**Selection of a crystal with a required band gap from crystals that contain gallium**

This entry records the search for a crystal, among 12 crystals that contain gallium, with a band gap of 1.24 eV, within 0.05 eV. The band gap is calculated with G0W0@PBEsol in VASP, one candidate at a time. Relaxation of the crystal structures had been carried out beforehand with PBE.

For all candidates, the mean atomic mass is available in advance, as shown below.

\begin{tabular}{lr}
\hline
candidate & mean atomic mass (u) \\
\hline
YScGaN3 (P3m1) & 40.93 \\
ScGaCu2O4 (P-3m1) & 38.22 \\
Al2GaAs3 (Imm2) & 58.08 \\
GaIn2AsP2 (Imm2) & 72.71 \\
Ga3AlAs4 (P-43m) & 66.98 \\
GaIn2BiO6 (R3) & 60.43 \\
GaInP2 (P-4m2) & 61.62 \\
GaAlAs2 (R3m) & 61.64 \\
AlGa3O6 (R3) & 33.21 \\
Ga3InN4 (P3m1) & 47.50 \\
Ga2AsP (P-4m2) & 61.34 \\
Ga4AsP3 (Amm2) & 55.84 \\
\hline
\end{tabular}

In earlier results for crystals that contain gallium, those with a higher mean atomic mass have, for the most part, a smaller band gap. The selection of candidates takes this into account.

1. Calculated first, GaIn2AsP2 gives a band gap of 0.86 eV.
2. This lies below the target. With its lower mean atomic mass of 66.98 u, Ga3AlAs4 is calculated next and gives 1.24 eV.

With this result inside the tolerance, the crystal sought has been found after two runs.